**Strain along [100] under uniaxial stress as a means of setting the volume per atom of Al4CdO7 (C2/c)**

The question addressed here is what strain along [100] under uniaxial stress gives Al4CdO7 (C2/c) a volume per atom of 12.283 Å³, allowing a deviation of 0.007 Å³. It is answered by calculations with PBEsol in VASP 6.6.1. The setting may take the values -1.2, 0, +1.2 and +2.4 % and no others.

A first calculation at 0 % gives a value of 12.241 Å³.

The result up to this point is too low. Given that stretching a crystal usually gives it more volume, the setting +2.4 % is taken next, and it gives 12.329 Å³.

The last two runs, joined by a straight line, point to approximately +1.1 %. At +1.2 %, the closest available setting, the value is 12.288 Å³.

The tolerance is satisfied with this run, which concludes the search after three runs.

For reference, the runs are summarised below in the order of their execution.

```
strain (%)  volume per atom (Å³)
0                         12.241
2.4                       12.329
1.2                       12.288
```